The search covers 13 crystals of space group F-43m. Band gap is calculated successively with vdW-DF-cx in SIESTA until a value within 0.080 eV of 0.749 eV is found. The table lists the formation energy of every candidate, taken from earlier calculations.

| candidate | formation energy (eV/atom) |
|---|---|
| KLaMgMoO6 | -2.8431 |
| Zn4SiSnO8 | -1.8069 |
| TaRhWMo | -0.0376 |
| Li2InPd | -0.4434 |
| LiZrAlPd | -0.6145 |
| BaSrHfTiO6 | -3.6606 |
| TiAl2Ru | -0.5568 |
| TaRuWMo | -0.0929 |
| ZrAl2Ru | -0.5203 |
| LiTiAlPd | -0.5546 |
| Li2InAg | -0.2753 |
| NaLaMgMoO6 | -2.7942 |
| LaMgTlMoO6 | -2.5944 |

Earlier results for crystals of space group F-43m show that those with a higher formation energy mostly have a smaller band gap. This guides the choice of candidates. The first candidate is TaRhWMo. Its band gap is 0.000 eV. This is too low, so a crystal with a lower formation energy is next: LiZrAlPd, with -0.6145 eV/atom. It gives 0.792 eV. This crystal fits the search, which ends after two runs.